**The biaxial strain in the (0001) plane at which SiGe5 (P-3m1) attains a prescribed volume per atom**

We determine the biaxial strain in the (0001) plane for which the volume per atom of SiGe5 (P-3m1) comes to 21.17 Å³, within 0.05 Å³, by a sequence of calculations with PET-OMAD-S in UPET. At settings other than -3, -2, -1 and 0 %, no runs could be done.

At 0 %, the first calculation yields 22.22 Å³. The current result is too high, and stretching a crystal usually gives it more volume. This fixes the side on which the next setting is chosen. At -1 % the calculation gives 21.88 Å³. Drawing a straight line through the two most recent results gives an estimate of about -3.1 %. At the nearest available setting, -3 %, the value is 21.19 Å³. Since this value satisfies the tolerance, the search terminates after three runs.